## ZnGeN2 (R3m): matching a target volume per atom by varying the pressure

The question was at which pressure the volume per atom of ZnGeN2 (R3m) reached 10.912 Å³, within 0.040 Å³. We answered it with PET-MAD-S 1.6 calculations in UPET 0.3.1. We could run the calculations at 0, 5, 10 and 15 GPa and at no other settings.

A first run at 5 GPa came out at 11.187 Å³. Pressure lowers the volume per atom. The value so far was too high, so this fixed the side to search. We ran 10 GPa and obtained 10.905 Å³. That met the tolerance. The search was over after two runs. An interpolation between the runs placed exactly 10.912 Å³ at about 9.88 GPa.